The task is to locate the pressure for which the mean nearest-neighbour distance of Hf3TiO8 (P2/m) equals 2.0238 Å, with a tolerance of 0.0008 Å. All runs use PET-MAD-S 1.6 in UPET. Runs can be carried out at 0, 1.5, 3 and 6 GPa, and at no other settings.

For the first run, at 0 GPa, the value obtained is 2.0323 Å. As the result is too high and pressure usually brings the atoms closer together, the search moves to 1.5 GPa. That run gives 2.0283 Å.

Drawing a straight line through the two most recent results puts the target near 3.2 GPa. The closest setting that can be used, 3 GPa, yields 2.0244 Å. In total three runs were needed, as this result falls within the tolerance.